Among 10 germanium-doped crystals, a crystal is sought whose substitution energy lies within 0.20 eV of 2.77 eV. The substitution energy is obtained candidate by candidate from HSE06 calculations in VASP 6.6.1. Earlier calculations give the following values of the change in volume per atom for the candidates.

| candidate | crystal structure | defect | change in volume (%) |
|---|---|---|---|
| BaSi2 | P4_332 | Ge-doped, cell of 48 atoms | 0.3 |
| SiN2 | Pa-3 | Ge-doped, cell of 24 atoms | 2.0 |
| SiC | P3m1 | Ge-doped, cell of 70 atoms | 2.3 |
| MgSe | zinc blende | Ge-doped, cell of 54 atoms | 0.7 |
| Cu2HgSiTe4 | I-42m | Ge-doped, cell of 40 atoms | 0.3 |
| ZnS | P6_3mc | Ge-doped, cell of 32 atoms | 2.9 |
| SiS2 | I-42d | Ge-doped, cell of 48 atoms | 0.6 |
| La2O3 | P-3m1 | Ge-doped, cell of 30 atoms | 5.1 |
| B | R-3m | Ge-doped, cell of 48 atoms | 3.2 |
| Zn2Si2As3P | C2 | Ge-doped, cell of 32 atoms | 1.1 |

The choice among the candidates draws on earlier results for germanium-doped crystals, in which those with a larger change in volume per atom mostly also have a higher substitution energy.

The search started from Ge-doped La2O3, for which the calculated substitution energy is 8.23 eV. Since the value exceeds the target, the next candidate was chosen with a smaller change in volume per atom. This is Ge-doped SiN2, at 2.0 %, and the result was 2.74 eV. The result matches the target of 2.77 eV, so this is the crystal that was looked for.